The search covers 13 crystals that contain indium for a band gap of 1.934 eV ± 0.100 eV. Each candidate is calculated separately with WC in ABINIT 10.8.3. Crystal structures were relaxed beforehand with PBEsol.

The table gives the known mean atomic mass of every candidate.

```
candidate	mean atomic mass (u)
Y2ScInN4 (P4mm)	49.2
InHO2 (Pmn2_1)	37.0
InNi2Au2Pd2Ge (P3m1)	114.0
AlGaIn2S5O (Cm)	50.3
In2O3 (R-3c)	55.5
ScAlGaInO6 (Cm)	35.2
AlInAs2 (P-4m2)	72.9
GaIn3O6 (R3)	51.0
InNiAuPd (P3m1)	119.2
YZr2InN4 (Cmmm)	55.3
InAlSb2 (P-4m2)	96.3
LiInW2O8 (P2)	51.5
In4SbAs2P (Cm)	95.2
```

The choice is guided by earlier results for crystals that contain indium: where the mean atomic mass is higher, the band gap is mostly smaller.

InNiAuPd is calculated first and gives 0.000 eV.

The result is below target. Next is AlInAs2, with a lower mean atomic mass of 72.9 u, giving 0.597 eV.

To raise the value, InHO2 (mean atomic mass 37.0 u, so lower) is tried: 1.981 eV.

The result lies within the tolerance, so the search stops at this crystal.